Problem: which of 14 crystals of three elements has a density of 9.93 g/cm³, within 0.30 g/cm³? The density is calculated with PBEsol in VASP, one candidate at a time.

The table below gives the known mean atomic mass of each candidate.

```
candidate  structure  mean atomic mass (u)
LuNbO4          C2/m                 55.31
Li2Ag4O3       P-3m1                 54.82
Al4GaSb5        Imm2                 78.65
Al3Ni2Cu        P4mm                 43.65
ZrSiSe4        P-4m2                 72.53
FeCo2Ni       P4/mmm                 58.10
NiCuAg          Cmcm                 76.70
CuRuMo2         P4mm                 89.13
MgCo2O3       Cmc2_1                 31.69
ZnSiS3            Cc                 37.93
WMo2N3      P6_3/mmc                 69.63
Si7GeC8          R3m                 22.83
HfVO4          I-4m2                 48.90
Hf2GeO6       I4/mmm                 58.40
```

For crystals of three elements, earlier results indicate that the density is mostly higher where the mean atomic mass is higher. The choice of candidates follows this trend.

For Li2Ag4O3, the first candidate, the calculated density is 7.28 g/cm³.

The value is below the target. The next candidate, NiCuAg, has a higher mean atomic mass of 76.70 u and yields 9.97 g/cm³.

This is the crystal that was looked for. The search took two runs.